# Selection of a crystal from crystals that contain nitrogen by its effective electron mass

Which of 10 crystals that contain nitrogen has an effective electron mass of 0.25 mₑ, within 0.02 mₑ? This was determined by calculating the effective electron mass of one candidate at a time in GPAW with revPBE. Prior to these calculations, the geometries were relaxed using another method, PBEsol. For each candidate, band gap is already known from earlier calculations and is listed here:

| candidate | band gap (eV) |
|---|---|
| BaCSIN (P2_1/m) | 3.410 |
| ScInN2 (Pmmm) | 1.236 |
| HfSi4GeN8 (Pm) | 2.869 |
| AlGa4InN6 (P3m1) | 1.111 |
| ScInN2 (P-4m2) | 1.418 |
| SiGe3Sn2N8 (Pm) | 1.498 |
| Zr3Si3N8 (C2) | 1.611 |
| GaBPN (P3m1) | 0.570 |
| YAlGaN3 (Cm) | 2.474 |
| Hf3Si3N8 (C2) | 1.813 |

Earlier results for crystals that contain nitrogen indicate that those with a larger band gap mostly have a larger effective electron mass, and the choice was guided by this.

1. A first calculation for Zr3Si3N8 yields 0.67 mₑ.
2. To bring the result down, GaBPN was tried, having a smaller band gap of 0.570 eV. It gives 0.24 mₑ.

The search therefore stops here, since this is the crystal that was sought.